Finding a wanted maximum zone-centre phonon frequency without LO shift among crystals that contain copper

I used MACE-MPA-0 in MACE to find which of 13 crystals that contain copper reaches a maximum zone-centre phonon frequency without LO shift of 165.80 cm⁻¹. The tolerance was 10.00 cm⁻¹, and each run covered one candidate.

Each candidate's mean nearest-neighbour distance is known from earlier calculations, as follows:

| candidate | structure | mean nearest-neighbour distance (Å) |
|---|---|---|
| TiCu2Mo | P4mm | 2.5903 |
| CuO | wurtzite | 1.9554 |
| Ti3Cu | Cu3Au type | 2.8043 |
| Cu3BiO4 | I-42m | 2.0518 |
| GaInCuO4 | Imma | 2.0432 |
| TiCoCuPt | Pmmm | 2.6020 |
| CoCu3 | R-3m | 2.5341 |
| TaAl5CuW | P4/mmm | 2.6476 |
| Cu4SnAs10 | R3m | 2.4328 |
| Cu6PbO5 | I4mm | 2.0226 |
| Cu2AgPt | I-4m2 | 2.6977 |
| Al6Co2NiCuAg2 | Pmm2 | 2.5125 |
| Cu3Ag3Sn2 | P-6m2 | 2.8115 |

Earlier results for crystals that contain copper show that those with a larger mean nearest-neighbour distance mostly have a lower maximum zone-centre phonon frequency without LO shift. I used that to choose among the candidates. I started with GaInCuO4, which gives 524.59 cm⁻¹. The value is too high. Next came Cu3Ag3Sn2, with a larger mean nearest-neighbour distance of 2.8115 Å. That gives 163.26 cm⁻¹. That settles it, after two runs in total.